The aim is a mean nearest-neighbour distance of 2.5653 Å, within 0.0400 Å, among 15 crystals of space group Cmcm that contain oxygen. Each candidate gets its own r2SCAN calculation in the unnamed plane-wave code. Known mean atomic mass for all candidates:

```
candidate  mean atomic mass (u)
LiH2ClO                   12.08
NaH2ClO                   15.29
CaCo2O4                   31.71
BaSr2O3                   60.09
GdYCuO4                   53.39
LiTaO3                    47.18
La2PbO4                   78.43
LiVFeO4                   25.39
CdSeO4                    42.56
Ti3N2O3                   27.45
CaSO4                     22.69
SrMgO2                    35.98
SrTe2O6                   48.76
SrBiIO2                   91.10
ScBiSeO2                  72.98
```

Earlier results for crystals of space group Cmcm that contain oxygen show that those with a higher mean atomic mass mostly have a larger mean nearest-neighbour distance. This guides the choice among the candidates.

The search starts with SrMgO2, whose mean nearest-neighbour distance comes out at 2.1167 Å.

Too low. Next is BaSr2O3, which has a higher mean atomic mass (60.09 u), giving 2.5567 Å.

This is the crystal we were looking for, so the search stops here.